### Adjustment of biaxial strain in the (10-10) plane to reach a chosen strain normal to the plane for TiC (P6_3/mmc)

Calculations with PET-OMat-S in UPET serve to establish the biaxial strain in the (10-10) plane at which TiC (P6_3/mmc) attains a strain normal to the plane of 1.99 %, within 0.20 %. The available runs are restricted to the settings -2, -1, +1 and +2 %.

The first run, at -1 %, gives 1.06 %.

It is known that a crystal that is stretched in a plane usually gets thinner across it. With the present value too low, the appropriate next setting is -2 %, and it gives 2.08 %.

This lies within the tolerance, and the search is complete after two runs.

The setting for exactly 1.99 %, interpolated between the runs, is about -1.91 %.